Sought: the biaxial strain in the (001) plane at which Mg2In2CdSiO8 (Cm) has an in-plane stress of −3.79 GPa, within 0.40 GPa. Calculations with r2SCAN in VASP. Calculations can be run at -1.6, -0.8, +0.8 and +1.6 % and at no other settings.

Starting at +0.8 %, the result is 1.82 GPa. Current value: too high. Because more stretching needs more tensile stress, the search moves to −0.8 % and obtains −1.86 GPa. The last two runs, joined by a straight line, put the target near −1.64 %. At −1.6 %, the closest setting available: −3.78 GPa. That matches −3.79 GPa within tolerance, and the search stops here, after three runs.